We look for a crystal with a band gap of 1.91 eV, within 0.20 eV, among 12 crystals that contain gallium. Each candidate is calculated separately with HSE06@PBE, using GPAW 26.7.0. The geometries of the crystals come from an earlier relaxation with PBEsol.

The mean atomic mass of each candidate is known beforehand and appears in the table below.

| candidate | structure | mean atomic mass (u) |
|---|---|---|
| Mg2AlGa3O8 | R-3m | 29 |
| GaInAg2Te4 | I-4 | 114 |
| AlGa5As3P3 | Pmm2 | 58 |
| MgGaInO4 | R3m | 39 |
| Ga2InAsP2 | Imm2 | 65 |
| GaPO4 | C222_1 | 27 |
| Al2Ga2SbAsP2 | Cm | 57 |
| GaAlP2 | Pm | 40 |
| Na2AlGaO4 | C2/m | 26 |
| LuAlGa2S6 | R3 | 53 |
| LuAl2GaO6 | R3 | 39 |
| Al3Ga2InN6 | P1 | 35 |

The search is guided by a trend seen in earlier results for crystals that contain gallium, where a higher mean atomic mass mostly comes with a smaller band gap.

For MgGaInO4, the first candidate, the result is 3.61 eV. To bring the value down toward the target, we move to a higher mean atomic mass with AlGa5As3P3, whose mean atomic mass is 58 u. Its result is 2.03 eV. This crystal meets the requirement, and the search is complete after two runs.